# Finding a crystal with a chosen elastic constant C13 among crystals of space group R3m

We have 9 crystals of space group R3m. We want one with an elastic constant C13 of 42.23 GPa, give or take 2.00 GPa. Each candidate is calculated in turn, using PW91 in SIESTA. Each candidate's mean nearest-neighbour distance is known from earlier calculations. The table lists them.

```
candidate  mean nearest-neighbour distance (Å)
GaBP2                                   2.1169
ZnGeN2                                  1.9058
Mg2SeS                                  2.5162
Hg2SeS                                  2.6252
MgSnN2                                  2.0820
In2SbP                                  2.6722
AlInO3                                  1.9644
Cd2SeS                                  2.5980
MgGeN2                                  1.9102
```

Here a rule from crystals of space group R3m helps. As the mean nearest-neighbour distance goes up, the elastic constant C13 mostly goes down in these crystals. We choose accordingly.

The first candidate is ZnGeN2. Its elastic constant C13 comes out at 72.44 GPa. Above the target, so the next candidate should have a larger mean nearest-neighbour distance. GaBP2, at 2.1169 Å, gives 43.23 GPa. That is our crystal. In total we made two runs.